# Selecting from crystals of space group C2/m by their minimum direct gap

Which of 8 crystals of space group C2/m has a minimum direct gap of 2.787 eV, within 0.090 eV? We calculate the minimum direct gap for one candidate at a time with LDA in VASP 6.6.1. The geometries were not relaxed in this step, but earlier with rVV10.

The mean atomic mass needs no new calculation. The values for all candidates are these:

| candidate | mean atomic mass (u) |
|---|---|
| WMoTe4 | 131.70 |
| ZrPtS4 | 69.09 |
| AlB3N4 | 14.43 |
| AlB2N3 | 15.10 |
| GeP | 51.80 |
| W2TeSe3 | 122.03 |
| SiP | 29.53 |
| AlBN2 | 16.45 |

Earlier results for crystals of space group C2/m show that those with a higher mean atomic mass mostly have a smaller minimum direct gap, and we use this to guide the choice. Our first choice is GeP. Its minimum direct gap is 0.368 eV. The result is below the target, so we pick a crystal with a lower mean atomic mass. AlB2N3, at 15.10 u, gives 2.768 eV. Its value matches the target of 2.787 eV within the tolerance, so this is the crystal the search was meant to find.